## La2Al4Ag3Pd3 (Amm2): adjusting biaxial strain in the (100) plane to reach a set density

At what biaxial strain in the (100) plane does La2Al4Ag3Pd3 (Amm2) have a density of 7.47 g/cm³, within 0.01 g/cm³? PBE runs in VASP 6.6.1 are used to find out. The available settings are -2.4, -1.6, -0.8 and 0 %, and nothing in between can be run.

Run one: -0.8 %, giving 7.33 g/cm³.

Because stretching a crystal usually lowers its density, a value that is too low calls for a move toward -1.6 %. There the result is 7.40 g/cm³.

The last two results, joined by a straight line, point to about -2.40 %. At -2.4 %, the closest setting, the value is 7.47 g/cm³.

Here the search ends, since the result is within the tolerance.